Which of these 14 crystals of space group Fmm2 has a minimum direct gap of 1.324 eV, within 0.090 eV? To find out, we calculate the minimum direct gap candidate by candidate, with PBEsol in VASP.

Below, the candidates are listed with their mean atomic mass, which we know beforehand.

| candidate | mean atomic mass (u) |
|---|---|
| CsRbPt3S4 | 104 |
| In8AsP7 | 76 |
| TiZnCu2Se2S2 | 58 |
| Sc2Ag2TeSe3 | 84 |
| Ca2Zr2S3O3 | 41 |
| Al2Ga2AsP3 | 45 |
| Al2Ga2SbAs3 | 67 |
| Cs2SnI3Br3 | 112 |
| Ga2Tl2Te3Se | 126 |
| Lu3GeN3O2 | 75 |
| Ca2Hf2S3O3 | 58 |
| Zr2HfSnSe2O6 | 61 |
| TiSi3O8 | 22 |
| Mg2Zn2Te3Se | 80 |

To choose among the candidates, we use a trend seen in earlier results for crystals of space group Fmm2: those with a higher mean atomic mass mostly show a smaller minimum direct gap.

1. The first candidate is TiZnCu2Se2S2, and its minimum direct gap comes out as 0.605 eV.
2. The result is below the target. We therefore choose a candidate with a lower mean atomic mass, namely Ca2Zr2S3O3 at 41 u, and obtain 1.304 eV.

With this, the target of 1.324 eV is met, and the search among the crystals ends.